## Identifying a crystal with a prescribed maximum zone-centre phonon frequency without LO shift among crystals of space group Pm

This section searches 11 crystals of space group Pm for one whose maximum zone-centre phonon frequency without LO shift equals 170 cm⁻¹, allowing a deviation of 20 cm⁻¹. Each candidate is calculated separately in UPET 0.3.1 with PET-MAD-S 1.6. For each candidate, the mean nearest-neighbour distance has been determined in previous calculations, as summarised in the table below.

| candidate | mean nearest-neighbour distance (Å) |
|---|---|
| HfTa3Si4 | 2.489 |
| Cu3Ag3Sn2 | 2.744 |
| Pt2WMo | 2.747 |
| Ti4Pd3PtSi8 | 2.463 |
| Pd2Pt2Si3Ge | 2.441 |
| Ti2IrMoSi4 | 2.468 |
| Ag2SeC2SN2 | 1.574 |
| NbW2CN2 | 2.045 |
| Si11Sn5 | 2.441 |
| PdPtIr2Si4 | 2.400 |
| ZrIr3Si3Ge | 2.440 |

As earlier results for crystals of space group Pm show, those with a larger mean nearest-neighbour distance mostly have a lower maximum zone-centre phonon frequency without LO shift, and this relationship informs the order in which candidates are examined.

Starting with HfTa3Si4, the calculated maximum zone-centre phonon frequency without LO shift is 467 cm⁻¹.

Since the result exceeds the target, the next candidate is chosen with a larger mean nearest-neighbour distance. This is Cu3Ag3Sn2, with a mean nearest-neighbour distance of 2.744 Å, and its calculation yields 181 cm⁻¹.

As this value is within the tolerance of the target, the search is concluded, and this crystal is the one sought.